For SiGe2C (P3m1), we look for the biaxial strain in the (0001) plane that brings the density to 4.31 g/cm³, allowing a tolerance of 0.02 g/cm³. Each run is a PBE calculation in GPAW 26.7.0. We are restricted here to a fixed set of settings, namely -1.5, 0, +1.5 and +3 %.

We start with 0 % and obtain 4.52 g/cm³. The result is too high. Physics helps with the next choice here: stretching a crystal usually lowers its density. Following this, we move to +3 %, which gives 4.30 g/cm³.

This value is close enough to the target, so the search is finished. If we interpolate between the runs, the value 4.31 g/cm³ itself lies at about +2.86 %.